Calculations with LDA in FLEUR are used to find the biaxial strain in the (0001) plane at which MoSeS (P-3m1) has a band gap of 0.49 eV, to within 0.01 eV. Prior to these calculations, the structures had been relaxed with PBE+D3(BJ). No settings other than 0, +1.2, +2.4 and +3.6 % were considered in the runs.

A first run at +2.4 % gives 0.45 eV.

Too low a value is obtained, so a second run is made at 0 % to establish the direction. The result is 0.49 eV. This result lies within the tolerance, so no further runs are made.